At which thickness of a hydrogen-capped film with (100) faces does Si3Sn (P2/m) have an ionisation energy of 4.879 eV, within 0.030 eV? Calculations with PBEsol in Quantum ESPRESSO provide the answer. The calculations can only be run at the following settings: 5.7, 11.4, 17.1 and 22.8 Å.

A first calculation at 22.8 Å yields 4.277 eV. Since the first run, made at the end of the range, gave a value that was too low, every setting that could raise it lies on the same side. We take 11.4 Å next and find 4.436 eV. We continue in the same direction to 5.7 Å, since the last step did not go far enough, and obtain 4.859 eV. Since this lies within the tolerance, no further runs are needed. In total the search took three runs.